I wanted to know at which biaxial strain in the (001) plane the mean nearest-neighbour distance of CoNiSi4 (C2/m) would come to 2.316 Å, within 0.001 Å. This was worked out with SevenNet-l3i5 calculations in SevenNet 0.13.0. For this question, the available settings were 0, +1, +2 and +3 %, and each run used one of these values.

The search began at +2 %, with a result of 2.321 Å.

At this point the value was too high. From physics, stretching a crystal usually moves its atoms apart. Following this, 0 % was run next and gave 2.312 Å.

The last two runs, joined by a straight line, pointed to about +0.9 %. Since the nearest available setting was +1 %, the run was made there. It gave 2.316 Å.

This met the target of 2.316 Å within the tolerance, so the search was complete.